We want the share of F replaced by H at which BaClF (P4/nmm) has a band gap of 5.36 eV, give or take 0.10 eV. The runs below use PBE0@PBE in GPAW 26.7.0. Before these calculations, the structures had been relaxed with a different method, PBE. You can't pick an arbitrary value here. Runs are possible only at 0, 25, 50, 75 and 100 %.

At 0 % the result is 7.65 eV.
Too high on the first try, and that try was already at one end of the range. So the remaining candidates all lie on one side, and the next run uses 25 %, giving 6.22 eV.
From the last two results, a straight line hits the target at roughly 40 %. The nearest setting, 50 %, gives 5.78 eV.
A linear estimate from the last two runs says about 74 %. So the next run is at 75 %, the nearest available, giving 5.63 eV.
The direction was right, but the change was too small. Going further, to 100 %, gives 5.35 eV.
That meets the target within the tolerance, and the search ends here.